# Setting the minimum optical phonon frequency of TiS2 (CdI2 type) through the choice of strain along [1-100] under uniaxial stress

At which strain along [1-100] under uniaxial stress does the minimum optical phonon frequency of TiS2 (CdI2 type) reach 186.90 cm⁻¹, within 0.60 cm⁻¹? LDA calculations in CP2K answer this. Runs can be done only at -2.4, -1.2, 0, +1.2 and +2.4 %.

We start at -2.4 % and obtain 199.36 cm⁻¹. Since the first run, at an extreme setting, came out too high, the search can only move in one direction. 0 % is next and yields 197.33 cm⁻¹. The target is still not reached after a step in the right direction, so the next run is at +1.2 %: 192.20 cm⁻¹. From a straight line through the last two points, the target lies at about +2.4 %. At +2.4 %, the nearest available setting, the run gives 186.55 cm⁻¹. At +2.4 % the result, 186.55 cm⁻¹, is close enough to 186.90 cm⁻¹. The search took four runs.